Target for GdRu2Si2 (I4/mmm): density of 8.405 g/cm³, tolerance 0.007 g/cm³. The setting varied is biaxial strain in the (001) plane. Calculations use PBEsol in VASP 6.6.1. We can compute at -0.5, 0, +0.5 and +1 %, and at no setting in between.

At +0.5 % the result is 8.356 g/cm³. Current result: too low. Because stretching a crystal usually lowers its density, 0 % is the setting to try next. The run gives 8.402 g/cm³. Close enough to the target of 8.405 g/cm³. Search finished.